The search seeks, among 17 crystals of three elements, one with a Debye temperature of 280.73 K to within 20.00 K, calculating each candidate in turn with PBE in VASP.

The table lists the known mean atomic mass of every candidate.

```
candidate	structure	mean atomic mass (u)
AlAuSe2	P6_3/mmc	95
Nb2CN	P4/mmm	53
MgSnO3	R-3	38
Ta6CN2	P312	125
Al2InAs3	Cmc2_1	66
Pb2TeS	R-3m	144
NiPdGe	Amm2	79
Ti2NbB6	R-3m	28
Na2NiF6	Fm-3m	24
MnFeNi2	P4/mmm	57
TaWMo2	P2/m	139
MgGa2O4	R3m	33
ScInN2	Pmmn	47
Al4As3P	Pmm2	45
YInN2	P-4m2	58
ZrGeO4	P2_1/c	38
TiAlCo2	P4/mmm	48
```

Among crystals of three elements, a higher mean atomic mass has mostly gone with a lower Debye temperature in earlier results. The choice of candidates follows this rule.

The first calculation, of YInN2, yields 322.52 K.

Too high, so the search turns to a higher mean atomic mass, choosing Al2InAs3 (66 u), which gives 315.21 K.

The last two results, joined by a straight line, point to a mean atomic mass near 104 u. Among those left, AlAuSe2 at 95 u is closest, and it gives 212.12 K.

A straight line through the last two results puts the target at a mean atomic mass of about 76 u. Of those left, NiPdGe comes nearest (79 u) and gives 294.05 K.

This crystal is therefore the one sought, and the search ends.